## Search among crystals that contain tellurium for a given band gap

Sought: a crystal, out of 12 crystals that contain tellurium, whose band gap is within 0.100 eV of 0.923 eV. Method: r2SCAN+D3(BJ). Program: GPAW 26.7.0. One candidate per run. The crystal structures were relaxed beforehand with PBEsol. Each candidate is listed with its mean atomic mass, which is already known.

```
candidate      structure  mean atomic mass (u)
Li2TeO4             Cmcm                 29.35
MgTe         zinc blende                 75.95
Hg2TeSe            P-4m2                151.94
ZnTe              P6_422                 96.49
MgZnTe2              R3m                 86.22
Cd2TeSe            P-4m2                107.85
Cd3HgTe2SeS         P3m1                113.01
B2Te5               I4/m                 94.23
ZnTe            wurtzite                 96.49
GaCuTe2            I-42d                 97.12
Zn2TeSe            P-4m2                 84.33
In2Te5              I4/m                123.95
```

Trend for crystals that contain tellurium from earlier results: higher mean atomic mass, mostly smaller band gap. The search follows this trend.

Run 1: Hg2TeSe, band gap 0.000 eV. Too low. Moving to a lower mean atomic mass, In2Te5 (123.95 u) is calculated next and gives 1.016 eV. With a deviation from 0.923 eV inside the tolerance, this crystal is the one sought.